To find a crystal with a formation energy of -0.4978 eV/atom, within 0.0600 eV/atom, among 8 crystals that contain zirconium, we calculate the formation energy of the candidates one by one, with r2SCAN in VASP. From earlier calculations we already know the mean nearest-neighbour distance of every candidate. They are collected here.

```
candidate     structure  mean nearest-neighbour distance (Å)
Zr2Pd12Si3Ge        P-6                                2.594
ZrS2             Pca2_1                                2.540
ZrTa2NbSi8         Amm2                                2.520
BaSrZr2O6         Fm-3m                                2.263
ZrTi3Si4           Pmmm                                2.686
Zr3WN4            Pm-3m                                2.260
ZrSnTeS3             P2                                2.472
ZrTi3N4            Cmmm                                2.139
```

Among crystals that contain zirconium, a larger mean nearest-neighbour distance has mostly gone with a higher formation energy in earlier results. We use this to decide which candidate to try. For ZrS2, the first candidate, the formation energy is -1.7139 eV/atom. The result falls short of the target. Next comes ZrTi3Si4, with a larger mean nearest-neighbour distance of 2.686 Å, and it gives -0.5144 eV/atom. With this crystal the target of -0.4978 eV/atom is met, and the search ends after two runs.